# Crystals of the Cu3Au type: screening for a given minimum optical phonon frequency

The question is which of 10 crystals of the Cu3Au type has a minimum optical phonon frequency of 161.2 cm⁻¹, within 4.0 cm⁻¹. I calculated candidates one at a time using PBE in Quantum ESPRESSO. Known mean atomic mass of the candidates:

<table>
<tr><th>candidate</th><th>mean atomic mass (u)</th></tr>
<tr><td>TaAl3</td><td>65</td></tr>
<tr><td>InAg3</td><td>110</td></tr>
<tr><td>Ag3Pt</td><td>130</td></tr>
<tr><td>Zn3Mo</td><td>73</td></tr>
<tr><td>AgMo3</td><td>99</td></tr>
<tr><td>MgPd3</td><td>86</td></tr>
<tr><td>FeNi3</td><td>58</td></tr>
<tr><td>La3In</td><td>133</td></tr>
<tr><td>Pd3Sn</td><td>109</td></tr>
<tr><td>NbMo3</td><td>95</td></tr>
</table>

Earlier results for crystals of the Cu3Au type show that those with a higher mean atomic mass mostly have a lower minimum optical phonon frequency. I used this to guide the choice.

The first candidate is MgPd3, and its minimum optical phonon frequency comes out as 130.6 cm⁻¹. That is too low, so next is a crystal with a lower mean atomic mass: Zn3Mo, with 73 u. It gives 160.3 cm⁻¹. This crystal is the match, and the search is finished after two runs.